## Ionisation energy across films with (110) faces: search for a target value

We search 11 films with (110) faces for an ionisation energy of 5.741 eV, within 0.200 eV, running HSE06@PBE in GPAW 26.7.0 on a single candidate at each step. Before these calculations, we relax all crystal structures with PBE.

Earlier calculations provide the following values of the band gap for the candidates.

```
candidate,crystal structure,film,band gap (eV)
K2SiF6(110),Fm-3m,8.8 Å,8.8
K3GaP2(110),C2/c,14.6 Å,1.8
SnSe2(110),I-42d,13.4 Å,2.1
TaAlO4(110),I4_1md,9.2 Å,5.0
CsI(110),rock salt,8.3 Å,4.1
In5Sb2As3(110),–,"11 Å, Sb at the surface",0.8
LiGaO2(110),P4/mmm,8.5 Å,2.2
ZnBeSe2(110),I-42d,3.9 Å,4.0
CdF2(110),fluorite,9.7 Å,4.8
SnPbO2(110),Imma,7.9 Å,2.1
SiC(110),zinc blende,"4.6 Å, H-capped",3.7
```

Among films with (110) faces, a larger band gap mostly goes with a higher ionisation energy, according to earlier results. The search uses this to choose among the candidates. We start with CdF2(110), which gives 9.065 eV. The result lies above the target. We move to a smaller band gap and take In5Sb2As3(110) (0.8 eV), which yields 4.782 eV. A linear estimate from the last two results points to a band gap near 1.7 eV. The closest remaining candidate is K3GaP2(110), at 1.8 eV, and it yields 3.940 eV. Contrary to the rule of thumb, K3GaP2(110) lands further from the target, which shows that the band gap is not the only factor. We continue. Since the value is too low, the next choice is SiC(110), with a larger band gap of 3.7 eV. The calculation returns 5.876 eV. That identifies the crystal in question, which ends the search after four runs.